**Screening crystals that contain magnesium by density**

Among 11 crystals that contain magnesium, we want one with a density of 3.52 g/cm³, give or take 0.20 g/cm³. The calculations use r2SCAN in VASP and treat one candidate per run.

We already have the mean atomic mass for all candidates, as listed here.

| candidate | structure | mean atomic mass (u) |
|---|---|---|
| MgTa2O6 | C2/m | 54 |
| MgAl2SnO6 | R32 | 29 |
| SrMgTi2O6 | I4mm | 30 |
| MgWN2 | P6_3/mmc | 59 |
| MgHgF3 | cubic perovskite | 56 |
| MgPbS2 | P3m1 | 74 |
| MgIn3 | Cu3Au type | 92 |
| Mg2PCl | P-6m2 | 29 |
| Mg3As2 | P-3m1 | 45 |
| MgSc2HfO6 | P-3m1 | 39 |
| Mg2CrMoN4 | P-6m2 | 32 |

To choose the next candidate, the workflow relies on earlier results for crystals that contain magnesium: in these, a higher mean atomic mass mostly comes with a higher density.

1. For the first candidate, Mg2PCl, the calculation gives 2.12 g/cm³.
2. Since the value is too low, we pick Mg3As2, whose mean atomic mass is higher at 45 u. The calculation gives 3.51 g/cm³.

Since this matches 3.52 g/cm³ within the tolerance, the search ends with this crystal.